This section looks for one among 13 crystals of four elements with a maximum zone-centre phonon frequency without LO shift of 256.52 cm⁻¹, within 20.00 cm⁻¹. Candidates are calculated one at a time with SevenNet-l3i5 in SevenNet 0.13.0.

Earlier calculations give the bulk modulus for every candidate. They are listed below.

| candidate | bulk modulus (GPa) |
|---|---|
| AuPdSnSb (P3m1) | 86.3 |
| TaNbVN3 (P3m1) | 208.6 |
| TiNbSiC (R3m) | 157.1 |
| In7SbAs2P4 (Cm) | 50.3 |
| LiDy4Cd2Fe (R-3m) | 43.2 |
| Sr3FeWO7 (I4mm) | 111.7 |
| Ga6Sb3As2P (P31m) | 48.2 |
| TiCr4CN4 (P3m1) | 340.3 |
| LaLuAl2O6 (P-3m1) | 161.5 |
| Al4GaSb3P2 (R3m) | 55.1 |
| AlGa3In2N6 (P3m1) | 152.8 |
| Ba3TaRu2O9 (P4/mmm) | 147.2 |
| HfRuSn2O6 (C2/m) | 158.0 |

The choice is guided by earlier results. For crystals of four elements, those with a higher bulk modulus mostly show a higher maximum zone-centre phonon frequency without LO shift.

The search begins with Al4GaSb3P2, which gives 394.67 cm⁻¹. Since this is too high, Ga6Sb3As2P is chosen next. Its bulk modulus, 48.2 GPa, is lower. It gives 319.36 cm⁻¹. This lies above the target. A crystal with a lower bulk modulus is tried next: LiDy4Cd2Fe, at 43.2 GPa. The result is 264.81 cm⁻¹. This crystal is the one sought. The search took three runs.